We look for the biaxial strain in its plane at which the mean nearest-neighbour distance of PdTe2 (single layer) reaches 2.6063 Å within 0.0020 Å, and answer this with r2SCAN calculations in VASP 6.6.1. The available settings are -2, -1, 0, +1 and +2 %, and no others.

The first run, at -2 %, gives 2.5915 Å. The current result is too low. It is known that stretching a crystal usually moves its atoms apart. The search accordingly steps to 0 %, where the value becomes 2.6074 Å. The result meets the target within the tolerance, and the search stops after two runs.